At which share of Si replaced by Ge does the density of ZrHfCo4Si4 (Cmmm) reach 7.62 g/cm³, within 0.07 g/cm³? This is answered with PBE calculations in VASP. The available settings are limited to 0, 25, 50, 75 and 100 %.

Run 1 at 100 % yields 9.00 g/cm³. Run one sat at the edge of the available settings and came out too high. With one side left to search, 50 % is next. Result: 8.35 g/cm³. The step was in the right direction but too small. At 25 %, further along, the result is 8.00 g/cm³. Right direction, too short a step. The next run, at 0 %, gives 7.63 g/cm³. The target was 7.62 g/cm³. This result is within tolerance, and the search stops here.